### Search over pressure for a set volume per atom in Ga2InP3 (R3)

The aim is to find the pressure at which the volume per atom of Ga2InP3 (R3) reaches 22.146 Å³, to within 0.060 Å³. Calculations with PBE in VASP 6.6.1 are used for this. Only the following settings can be calculated: 0, 1.5, 3 and 4.5 GPa.

First run: 22.633 Å³ at 0 GPa. Because pressure lowers the volume per atom, a value that is too high points towards 3 GPa. That setting yields 21.748 Å³. By a linear estimate the target lies at about 1.7 GPa. The nearest setting is 1.5 GPa, and it returns 22.167 Å³. The result is close enough to the target, and no further runs are needed.